TiSnPb2O6 (P4/mmm): finding the right pressure for a target lattice parameter c

So for TiSnPb2O6 (P4/mmm), we're looking for the pressure where the lattice parameter c comes out at 3.981 Å, within 0.004 Å. The runs are PBEsol, done in VASP 6.6.1. We can't pick any setting we like. We can run at 0, 3, 6, 9 and 12 GPa, and only there.

First run: 12 GPa. Result: 3.933 Å. So far the value is too low. We know that pressure usually shortens the lattice parameters. So the next setting is 6 GPa. It gives 3.971 Å. The value moved toward the target but stopped short. So we try 3 GPa, further along. It gives 3.993 Å. Between 3 GPa and 6 GPa there is nothing else to try. The target 3.981 Å lies between them, yet both results miss the tolerance. We report 6 GPa, with 3.971 Å, as the closest. A straight line between the two suggests 4.6 GPa.